**Target ionisation energy in films with (0001) faces: candidate search**

The question is which of 9 films with (0001) faces reaches an ionisation energy of 4.1 eV within 0.2 eV. Calculations with PBEsol in VASP 6.6.1 address one candidate at a time. Earlier calculations give the following values of band gap for the candidates.

```
candidate        crystal structure                    film  band gap (eV)
LuF3(0001)                   P-3c1                   3.4 Å            6.1
Si15P2N18(0001)                  –   7 Å, P at the surface            1.5
AlGaO3(0001)                   R-3                  17.7 Å            3.8
YGa3O6(0001)                     –   9 Å, Y at the surface            1.5
SiGe(0001)                P6_3/mmc        12.8 Å, H-capped            0.9
Sn3N4(0001)                 P6_3/m                   3.4 Å            1.2
Rb3Sb(0001)               P6_3/mmc                  22.3 Å            0.2
Gd2O3(0001)                      –  12 Å, O at the surface            3.0
Al2S3(0001)                   R-3c                   8.2 Å            2.4
```

Among films with (0001) faces, a larger band gap mostly goes with a higher ionisation energy, according to earlier results. The search uses this.

Starting with Al2S3(0001), the calculation gives 7.0 eV. A candidate with a smaller band gap should bring the value down. The next one is Rb3Sb(0001), whose band gap is 0.2 eV, and it gives 2.1 eV. The last two results, joined by a straight line, place the target near a band gap of 1.1 eV. Sn3N4(0001), with 1.2 eV, is closest of those left. Result: 6.1 eV. By a linear estimate from the last two results, the target lies at about 0.7 eV in band gap. Next is SiGe(0001) (0.9 eV): 4.5 eV. No remaining candidate has a band gap between 0.2 eV and 0.9 eV, the range implied by the results so far and by the search rule. The search therefore ends without a match. Closest value: 4.5 eV, for SiGe(0001).